Strain normal to the plane of YScGa4N6 (Cm) and the biaxial strain in the (100) plane required for a given value

At what biaxial strain in the (100) plane does the strain normal to the plane of YScGa4N6 (Cm) reach 1.71 %, within 0.20 %? Calculations with PET-OMAD-S in UPET 0.3.1 are used to answer this. Runs can be performed only at -1.6, -0.8, +0.8 and +1.6 %.

At -0.8 %, the starting point, the result is 0.85 %. The value so far is too low. Since a crystal that is stretched in a plane usually gets thinner across it, the next setting is -1.6 %, which gives 1.67 %. The result meets the target within the tolerance, and the search stops here, after two runs.